# Among films that contain indium: a crystal with a target ionisation energy

An ionisation energy of 5.2 eV is wanted, within 0.1 eV. The candidates are 8 films that contain indium. Each is calculated in turn, with r2SCAN in GPAW.

Earlier work provides band gap for each candidate, as listed in the following table.

| candidate | crystal structure | film | band gap (eV) |
|---|---|---|---|
| In4AsP3(010) | Cm | 10.5 Å | 1.500 |
| GaIn2Sb3(010) | Imm2 | 20.3 Å | 0.473 |
| LuInO3(10-11) | R-3 | 9.2 Å | 2.185 |
| In3SbP2(010) | Imm2 | 19.3 Å | 0.633 |
| AlIn2SbP2(010) | Imm2 | 8.6 Å | 0.855 |
| InBP2(11-20) | P3m1 | 7.2 Å | 0.865 |
| In2SbAs(11-20) | R3m | 6.7 Å | 0.552 |
| Al2InSbAs2(100) | Imm2 | 8.4 Å | 1.169 |

Earlier results are available for films that contain indium. They show that those with a larger band gap mostly have a higher ionisation energy, and the candidates are chosen accordingly.

1. First, In4AsP3(010) is calculated. The result is 5.4 eV.
2. The value is too high. The next candidate, Al2InSbAs2(100), has a smaller band gap (1.169 eV). For it, 5.2 eV is obtained.

The crystal sought has therefore been found.